Notes on biaxial strain in the (001) plane and the target volume per atom of SrCaHf2O6 (I-42m)

The volume per atom of SrCaHf2O6 (I-42m) should come to 12.38 Å³ (tolerance 0.04 Å³). The biaxial strain in the (001) plane is varied, and each setting is calculated with LDA in the unnamed plane-wave code. The available settings are -3.6, -2.4, -1.2 and 0 %, and no others can be run.

Beginning with 0 %, the value comes out at 12.74 Å³. Stretching a crystal usually gives it more volume. With the value too high, that points to −1.2 % as the next setting. Result: 12.50 Å³. The step helped but fell short. Next is −3.6 %, with 12.06 Å³. The last two runs, joined by a straight line, put the target near −1.9 %. Next is −2.4 %, the nearest available, with 12.28 Å³. Neighbouring settings −2.4 % and −1.2 % bracket 12.38 Å³, and neither result is within the tolerance. So no setting is found. −2.4 % comes closest with 12.28 Å³. Interpolating linearly gives about −1.9 % for the target.